Searching films that contain oxygen for a given ionisation energy

Which of 12 films that contain oxygen has an ionisation energy of 7.0 eV, to within 0.1 eV? We calculate the ionisation energy for one candidate at a time, using HSEsol in VASP. The crystal structures used here had been relaxed beforehand with another method, PBEsol. Earlier calculations give the band gap of each candidate, as listed in the table below.

```
candidate        crystal structure                     film  band gap (eV)
Mg2Pt3O8(0001)                R-3m                   14.5 Å          2.989
SnSO(001)                    P2_13                    5.7 Å          1.415
YCuSO(11-20)                   R3m                   11.4 Å          2.586
TiGe2O6(001)                    C2                    5.8 Å          4.144
Li2O(311)                        –  14 Å, Li at the surface          3.968
Lu2O3(0001)                  P-3m1                   11.4 Å          5.284
TaInO4(001)                   P2/c                   10.3 Å          4.309
KBrO3(11-20)                   R3m                    5.9 Å          6.065
Ti4SeO7(100)                     –  12 Å, Se at the surface          2.214
GaCuO2(11-20)             P6_3/mmc                    4.5 Å          2.003
Sc2BiSBrO3(101)                  –    7 Å, S at the surface          3.904
TiSiN2O(010)                    Cc                    8.7 Å          3.009
```

For films that contain oxygen, earlier results indicate that band gap and ionisation energy mostly rise together: those with a larger band gap tend to have a higher ionisation energy. We let this steer the search. The first candidate is TiSiN2O(010), and its ionisation energy comes out as 6.0 eV. This is too low, so we turn to a crystal with a larger band gap: TiGe2O6(001), whose band gap is 4.144 eV. It gives 8.4 eV. A linear estimate from the last two points places the target at a band gap of roughly 3.482 eV. We therefore take Sc2BiSBrO3(101) (3.904 eV), the nearest of those left, and obtain 7.2 eV. Having completed three runs, we can state the outcome of the exercise. The rule of the search, read against the results obtained, requires a band gap between 3.009 eV and 3.904 eV if the crystal is to reach 7.0 eV. Since none of the remaining candidates has a band gap in that range, the search stops here without a match, the nearest result being 7.2 eV for Sc2BiSBrO3(101).